## Selection by band gap within a set of crystals that contain magnesium

We look for a crystal among 11 crystals that contain magnesium whose band gap is 1.177 eV, to within 0.100 eV. Each candidate is calculated in turn, using PBEsol in FLEUR. The atomic positions and cell shapes were taken from a prior r2SCAN relaxation. The known mean atomic mass of each candidate is given in the following table.

```
candidate   structure  mean atomic mass (u)
CaMgTe4        P2_1/c                    96
MgCu2SiS4       I-42m                    38
Mg4Se3S          P3m1                    46
MgZnTe2          P3m1                    86
Mg2TeSe        P4/mmm                    64
La3Mg      Cu3Au type                   110
MgZnCu6        P4/mmm                    59
MgBe2N2         P-3m1                    14
MgHfN2           R-3m                    58
MgTi             R-3m                    36
MgO          wurtzite                    20
```

Earlier results for crystals that contain magnesium show that those with a higher mean atomic mass mostly have a smaller band gap. This trend guides the choice of candidates.

The calculation for MgO comes first. It yields 3.446 eV. Too high, so we move to a higher mean atomic mass. The candidate is Mg2TeSe, at 64 u. The calculation yields 0.710 eV. The target is estimated at a mean atomic mass of about 56 u by a straight line through the last two points, and MgHfN2, with 58 u, is the closest remaining choice. It gives 1.081 eV. This crystal meets the requirement. The search ends after three runs.